The question is which biaxial strain in the (110) plane brings the mean nearest-neighbour distance of Sr3Fe2O6 (I4/mmm) to 2.096 Å, within 0.003 Å. Each run uses PET-OMat-S in UPET. Runs can be made at -2.4, -1.2, 0, +1.2 and +2.4 % and at no other settings.

A first calculation at 0 % yields 2.111 Å.

The current value is too high. As stretching a crystal usually moves its atoms apart, the search steps to -1.2 % and obtains 2.098 Å. That meets the target of 2.096 Å within tolerance. The search stops here, after two runs.